Goal: a volume per atom of 12.108 Å³ for AuHO (Aem2), within 0.020 Å³, by varying the biaxial strain in the (100) plane. All runs use r2SCAN+D3(BJ) in VASP. The available settings are -2.4, -1.6, -0.8 and 0 %. Runs at other settings are not possible.

Starting at -0.8 %, the result is 12.229 Å³.

The value is too high, and stretching a crystal usually gives it more volume. The next setting is therefore -2.4 %, with a result of 12.008 Å³.

From a straight line through the last two results, the target lies near -1.68 %. At -1.6 %, the closest available setting, the result is 12.119 Å³.

The result lies within the tolerance of the target, and the search stops after three runs.